For ZnNiCu2 (P4/mmm), I look for the pressure at which the lattice parameter c comes to 3.607 Å, within 0.002 Å, using PBEsol in SIESTA. Keep in mind that the setup allows 0, 1.5, 3, 4.5 and 6 GPa and nothing else.

I start at 0 GPa and get 3.651 Å. So far the value comes out too high. I choose 1.5 GPa next because pressure usually shortens the lattice parameters, and it gives 3.636 Å. A straight line through the last two runs reaches the target at about 4.4 GPa. The nearest setting available is 4.5 GPa, and it gives 3.620 Å. A straight line through the last two results points to about 6.9 GPa. I run 6 GPa, the closest setting available, and it gives 3.608 Å. That is within the tolerance, and the search stops here.